At which share of Ti replaced by Hf does TiS (WC type) have a lattice parameter c of 3.307 Å, within 0.010 Å? We answer this question with PET-OMAD-S calculations in UPET. We can only run the calculations at 0, 12.5, 50, 75 and 100 %.

The search starts at 100 %, where the result is 3.409 Å. I start at one end of the range, and the result is too high. This leaves settings on one side only. With 50 %, the value becomes 3.307 Å. Since the value is within the tolerance, the search ends.